The width of the top valence band of crystals that contain carbon: a search for a wanted value

Among 8 crystals that contain carbon, we look for one whose width of the top valence band is 1.0 eV, to within 0.1 eV. Each candidate is calculated separately with PBEsol, using the unnamed code.

The table below summarizes the shortest interatomic distance of each candidate, taken from earlier calculations.

```
candidate          shortest distance (Å)
LiC (Immm)                         1.257
Al3BC (P6_3/mmc)                   2.004
B4C (Cm)                           1.432
SiC (P6_3mc)                       1.883
SiC (Pnma)                         1.830
CaC2 (C2/c)                        1.258
SiC (zinc blende)                  1.887
SiC (Pm-3n)                        1.885
```

To choose among the candidates, we use a trend seen in earlier results for crystals that contain carbon: those with a larger shortest interatomic distance mostly show a larger width of the top valence band.

For CaC2, the first crystal we calculate, the width of the top valence band is 0.7 eV. We are below the target, and a crystal with a larger shortest interatomic distance comes next: B4C, at 1.432 Å. Its result is 1.0 eV. With 1.0 eV, B4C meets the target of 1.0 eV. In total, two runs were needed.